At which pressure does the lattice parameter c of Li5BrCl4 (Immm) reach 17.4801 Å, within 0.0600 Å? Calculations with PET-OMAD-S in UPET answer this. Only the settings 0, 2.5, 5, 7.5 and 10 GPa are available for calculation.

A first calculation at 0 GPa yields 18.1791 Å. The value so far is too high. Since pressure usually shortens the lattice parameters, the next run moves to 5 GPa, which gives 17.4887 Å. This result lies close enough to the target of 17.4801 Å, and the search ends after two runs.